### Density of Hf3BC2 (I4/mmm) as a function of pressure

For Hf3BC2 (I4/mmm), the aim is a density of 12.87 g/cm³ within 0.04 g/cm³, reached by varying the pressure. The runs use PET-OMAD-S in UPET. Runs can be carried out at 0, 4, 8, 12 and 16 GPa, and at no other setting.

The first run, at 0 GPa, gives 12.40 g/cm³. It is known that pressure raises the density. As the result so far is too low, the search moves to 4 GPa, where the value is 12.62 g/cm³.

A straight line through the last two runs reaches the target at about 8.5 GPa. The nearest available setting is 8 GPa, which gives 12.85 g/cm³. This value lies within the tolerance of the target, so the search stops here.